**Screening crystals that contain arsenic for a chosen band gap**

In this example we search 11 crystals that contain arsenic for a band gap of 1.47 eV, allowing 0.07 eV, and we calculate the band gap of one candidate at a time with r2SCAN in VASP.

As a guide, the following table gives the known mean atomic mass of each candidate.

```
candidate,structure,mean atomic mass (u)
Al3InSb2AsP,Pmm2,68.1
Sr6Li2SbAsO12,R-3,42.2
Cd2Sn2AsP3,C2,78.8
Ga2AsP,R3m,61.3
Ga4SbAs3,P3m1,78.2
Al3Ga2AsP4,Imm2,41.9
Ga6As5P,P3m1,68.7
In3SbAs2,Imm2,102.7
Mg2SiGeAs4,I-4,56.1
WMoSbAsP2,Pm,89.7
Ga3SbAsP,Cm,72.8
```

Earlier results for crystals that contain arsenic show that those with a higher mean atomic mass mostly have a smaller band gap, and this guides our choice among the candidates.

Beginning with Cd2Sn2AsP3, we find a band gap of 0.56 eV.

To raise the result, a candidate with a lower mean atomic mass is selected: Al3InSb2AsP (68.1 u), giving 0.88 eV.

If we draw a straight line through the last two results, the target falls at a mean atomic mass of roughly 48.4 u. The closest remaining candidate is Sr6Li2SbAsO12, at 42.2 u, which yields 3.80 eV.

A straight line through the last two results puts the target at a mean atomic mass of about 62.9 u. Of the crystals left, Ga2AsP comes nearest, with 61.3 u, and it gives 1.45 eV.

That falls within the tolerance, so the search ends here with this crystal after four runs.